# The biaxial strain in the (001) plane at which MgF2 (rutile) has the wanted band gap

Goal: find the biaxial strain in the (001) plane at which MgF2 (rutile) has a band gap of 8.149 eV (±0.010 eV). All runs used r2SCAN+D3(BJ) in the unnamed code. Runs are only available at -3.6, -2.4, -1.2 and 0 %.

Starting at -2.4 %: 8.313 eV. Too high, but one run can't show which way to move. A second run at 0 %: 8.143 eV.

This is within the tolerance, and the search is done. For exactly 8.149 eV, interpolation gives about -0.08 %.